# Crystals of space group P3m1 that contain tin: search for a prescribed volume per atom

Among 10 crystals of space group P3m1 that contain tin, which one has a volume per atom of 24.0 Å³, to within 0.7 Å³? Candidates are calculated one after the other with SevenNet-0 in SevenNet 0.13.0. The table below gives the known mean atomic mass of every candidate.

| candidate | mean atomic mass (u) |
|---|---|
| Si3Ge2Sn | 58 |
| Si4GeSnC4 | 35 |
| GeSn | 96 |
| Cd2SnTeSe2 | 105 |
| Ge2Sn4Te5Se | 111 |
| In2Au3SnBi3 | 174 |
| Ge2SnC3 | 50 |
| BaGaSn4 | 114 |
| SiGeSn2 | 85 |
| TiSiSn2O8 | 37 |

For crystals of space group P3m1 that contain tin, previous results indicate that the volume per atom is mostly larger where the mean atomic mass is higher. The next candidate is chosen on this basis.

The search begins with GeSn. Its volume per atom is calculated to be 30.1 Å³.

The value lies above the target. The search therefore moves to Si3Ge2Sn, whose mean atomic mass of 58 u is lower, and obtains 23.5 Å³.

This crystal meets the criterion, and no further candidates need to be examined.